Question: which of 12 crystals that contain aluminium has a band gap of 1.01 eV, within 0.20 eV? The band gap is calculated for one candidate at a time with GLLB-SC in GPAW 26.7.0. Prior to the calculations, each structure was relaxed with rev-vdW-DF2. Known values of mean atomic mass for all candidates are given in the following table.

\begin{tabular}{lr}
\hline
candidate & mean atomic mass (u) \\
\hline
Al2PCl (P-6m2) & 30.10 \\
AlB2N3 (Cmcm) & 15.10 \\
Al3B5N8 (Pmm2) & 15.44 \\
AlB2N3 (Amm2) & 15.10 \\
AlB3N4 (Pm) & 14.43 \\
AlBN2 (P-3m1) & 16.45 \\
Al2B3PN4 (Cm) & 17.34 \\
AlIn2N3 (Cmcm) & 49.77 \\
AlB2N3 (Cm) & 15.10 \\
AlB5As6 (Pm) & 44.21 \\
AlInTeSe (P3m1) & 87.09 \\
AlBN2 (Pmmn) & 16.45 \\
\hline
\end{tabular}

As earlier results for crystals that contain aluminium show, a higher mean atomic mass usually means a smaller band gap. Candidates are chosen with this in mind.

First up is AlB3N4, at 5.14 eV.

With the result too high, the search moves to AlIn2N3, whose mean atomic mass is 49.77 u, a higher value. It yields 1.49 eV.

Next, AlInTeSe, picked for its higher mean atomic mass of 87.09 u because the last value was too high. It returns 1.14 eV.

Since this crystal fits, the search stops after three runs.